We want the pressure at which the change in volume per atom of InCuH2O2 (P-4m2) comes to -8.9 %, give or take 0.3 %. Calculations with PET-MAD-S 1.6 in UPET 0.3.1 should tell us. The choice is restricted to the settings we can actually run, which are 2, 4, 6 and 8 GPa.

At 4 GPa, the first result is -4.9 %. Since the result is too high and a single run gives no direction, we add a run at 2 GPa, which gives -2.6 %. A straight line through the last two runs reaches the target at about 7.5 GPa. The nearest available setting is 8 GPa, which gives -8.8 %. Good enough: it is inside the tolerance band around -8.9 %, so no further runs are needed.

To keep things easy to follow, all runs so far are collected below in the order they were done.

| pressure (GPa) | change in volume (%) |
|---|---|
| 4 | -4.9 |
| 2 | -2.6 |
| 8 | -8.8 |